**Which of the crystals that contain bismuth has the transverse speed of sound we are after?**

We have 10 crystals that contain bismuth and want the one with a transverse speed of sound of 2.3 km/s, allowing 0.1 km/s. The transverse speed of sound is calculated with LDA in GPAW for one candidate at a time. Earlier calculations give the mean nearest-neighbour distance of each candidate, listed in the table below.

```
candidate              mean nearest-neighbour distance (Å)
Ba2AgAuBi2 (P-6m2)                                  3.0639
BaMg2Bi2 (P-3m1)                                    3.0353
KSnBi (P6_3mc)                                      3.1322
CoBi (NiAs type)                                    2.6098
Na3BiSe4 (I-43m)                                    2.7487
Li9BiSb2 (Immm)                                     2.7771
ScAlBi2O6 (R3)                                      1.9995
AlInBi2 (P-4m2)                                     2.7667
LaScAlBiO6 (R3)                                     2.0095
TiCoBi (half-Heusler)                               2.5493
```

Earlier results tell us something useful here: among crystals that contain bismuth, the transverse speed of sound is mostly lower when the mean nearest-neighbour distance is larger. The choice of candidates follows this trend. Starting with AlInBi2, we get a transverse speed of sound of 1.6 km/s. Too low. Next is TiCoBi, whose mean nearest-neighbour distance is smaller, at 2.5493 Å. Its result is 2.5 km/s. A linear estimate gives a mean nearest-neighbour distance of about 2.5976 Å for the target. The nearest remaining candidate is CoBi (2.6098 Å), which gives 2.3 km/s. The result is within the tolerance, and this crystal is the one the search was after.